Search among 8 point defects in crystals that contain thorium for a defect formation energy of 1.818 eV, within 0.100 eV. Each candidate is calculated separately with MACE-MPA-0, using MACE 0.3.16. For each candidate, the outward shift of the neighbours is already available from previous calculations:

| candidate | crystal structure | defect | mean outward shift of neighbours (Å) |
|---|---|---|---|
| Th2Ni17 | P6_3/mmc | Ni vacancy (14-fold site), cell of 37 atoms | -0.01 |
| ThPt2Si2 | P4/nmm | Th-on-Pt antisite (4-fold site), cell of 30 atoms | 0.27 |
| ThPd3 | P6_3/mmc | Pd vacancy (site 1 of 2), cell of 31 atoms | -0.02 |
| ThLaPt4Si4 | Cmmm | Si vacancy (site 2 of 2), cell of 29 atoms | 0.00 |
| ThIrSi3 | I4mm | Si-on-Ir antisite, −2% biaxial strain in the (001) plane, cell of 25 atoms | 0.00 |
| ThRhSi3 | I4mm | Si vacancy (5-fold site), cell of 24 atoms | -0.09 |
| Th3Y | Cu3Au type | Th-on-Y antisite, cell of 32 atoms | -0.01 |
| ThAl8Fe4 | I4/mmm | Al vacancy (14-fold site), cell of 25 atoms | -0.01 |

Earlier results for point defects in crystals that contain thorium show that those with a larger outward shift of the neighbours mostly have a higher defect formation energy. This guides the choice of the next candidate.

For the Th-on-Pt antisite in ThPt2Si2, the first candidate, the calculated defect formation energy is 3.375 eV. The value is above the target. The next candidate, the Si-on-Ir antisite in ThIrSi3, has a smaller outward shift of the neighbours of 0.00 Å and yields 3.876 eV. Against expectation, the Si-on-Ir antisite in ThIrSi3 moved the result away from the target. The outward shift of the neighbours alone does not determine the outcome. The search goes on. To lower the result, the Pd vacancy in ThPd3 is taken next, with a smaller outward shift of the neighbours of -0.02 Å. It gives 1.819 eV. This is the crystal that was looked for. The search took three runs.